# Finding the pressure that gives MgCdS2 (R-3m) a chosen density

We look for the pressure at which the density of MgCdS2 (R-3m) reaches 4.95 g/cm³, within 0.03 g/cm³, using PET-OMAD-S in UPET. The available settings are 0, 4, 8 and 12 GPa, and runs are limited to these.

We start at 0 GPa and obtain 4.48 g/cm³. It is known that pressure raises the density. As the current value is too low, the search moves to 8 GPa and obtains 4.88 g/cm³. That moved toward the target without reaching it. Further on, 12 GPa gives 5.05 g/cm³. No setting reaches the target. 8 GPa and 12 GPa are neighbours, and 4.95 g/cm³ lies between their results, yet neither falls within the tolerance. The closest is 8 GPa, with 4.88 g/cm³, and a straight line between the two results meets the target at about 9.6 GPa.